The search is for a crystal among 11 gallium-doped crystals whose substitution energy is 1.556 eV, within 0.100 eV. Candidates are calculated one at a time with PBEsol in the unnamed plane-wave code.

For each candidate the change in volume per atom is already known from earlier work of this kind and appears in the table that follows.

```
candidate  crystal structure                      defect  change in volume (%)
WSiGe                     Cm  Ga-doped, cell of 36 atoms                 0.422
CuAu5Sn6                C2/m  Ga-doped, cell of 36 atoms                 0.483
NbWSi3Ge                  Pm  Ga-doped, cell of 24 atoms                 0.736
AlAgO2                  R-3m  Ga-doped, cell of 28 atoms                 1.236
PbO2                    Pa-3  Ga-doped, cell of 24 atoms                -3.281
Hf2Ge                 I4/mcm  Ga-doped, cell of 24 atoms                 0.241
Mg2InAgS4              I-42m  Ga-doped, cell of 40 atoms                 0.291
HfNi2Si2              I4/mmm  Ga-doped, cell of 25 atoms                 0.845
CdGeAs2                I-42d  Ga-doped, cell of 32 atoms                -0.245
Ca2SnO4                 Pbam  Ga-doped, cell of 56 atoms                -0.792
BaIn2O4               P2_1/m  Ga-doped, cell of 28 atoms                -1.927
```

Previous results for gallium-doped crystals show change in volume per atom and substitution energy rising mostly together, those with a larger change in volume per atom having a higher substitution energy. This guides the selection.

1. The calculation for the first candidate, Ga-doped AlAgO2, yields 2.957 eV.
2. To bring the value down, a crystal with a smaller change in volume per atom is needed. Ga-doped CdGeAs2, with -0.245 %, gives -0.037 eV.
3. The last two results, joined by a straight line, point to a change in volume per atom of about 0.543 %. The next candidate is Ga-doped CuAu5Sn6, whose change in volume per atom of 0.483 % comes closest, and it gives 0.377 eV.
4. Too low a result calls for a larger change in volume per atom. The choice falls on Ga-doped HfNi2Si2, whose change in volume per atom is 0.845 %, and it gives 1.029 eV.

Across four runs, the search narrowed the change in volume per atom of the wanted crystal to the interval from 0.845 % to 1.236 %, as the results and the guiding rule require. The candidate list holds no untried crystal in that interval, and the search ends without a result. The closest value obtained was that of Ga-doped HfNi2Si2, 1.029 eV.